# Finding a wanted density among crystals of four elements

My question here is which of 16 crystals of four elements reaches a density of 6.04 g/cm³, with a tolerance of 0.20 g/cm³. I answered it by calculating candidates one after another with TM in VASP 6.6.1.

The following table shows the mean atomic mass for each candidate, known in advance.

| candidate | structure | mean atomic mass (u) |
|---|---|---|
| AlSiCN | P3m1 | 20 |
| Ta2NbVN4 | Pmm2 | 70 |
| Ba2TaAlO6 | Fm-3m | 58 |
| La2MgGeO6 | R-3 | 47 |
| La2MgSiO6 | R-3 | 43 |
| MgZrInIr | F-43m | 106 |
| ZrHfTiN3 | Imm2 | 60 |
| La2MgTiO6 | R-3 | 45 |
| TaNbIn2O8 | P2 | 53 |
| La2MgHfO6 | R-3 | 58 |
| SiGe2SnO8 | Immm | 35 |
| TaRuPb2O6 | P4/mmm | 79 |
| Ba2ScHfO6 | Fm-3m | 59 |
| BeCd5Te4Se2 | P3m1 | 103 |
| Ga2CuPS2 | I-4m2 | 50 |
| Al2GaAs2P | Imm2 | 51 |

Among crystals of four elements, a higher mean atomic mass has mostly gone together with a higher density in earlier results, and I let this guide my choice.

The first candidate is ZrHfTiN3, with a density of 8.98 g/cm³.

As the value is too high, I went on to SiGe2SnO8, whose mean atomic mass of 35 u is lower. The calculation gives 5.93 g/cm³.

That matches the target of 6.04 g/cm³, and the search among the crystals is complete.